Our question is simple to state: what pressure brings the lattice parameter a of HfTi2Pb3O9 (Cmmm) to 5.66 Å, to within 0.01 Å? Calculations with r2SCAN in the unnamed plane-wave code will tell us. Runs are available at 0, 3, 6 and 12 GPa and at no other settings.

Our starting point is 3 GPa, which gives 5.63 Å. The value so far is too low. We know that pressure usually shortens the lattice parameters, so the next setting to try is 0 GPa. It gives 5.66 Å. With 5.66 Å at 0 GPa, the target is met, and the search is done after two runs.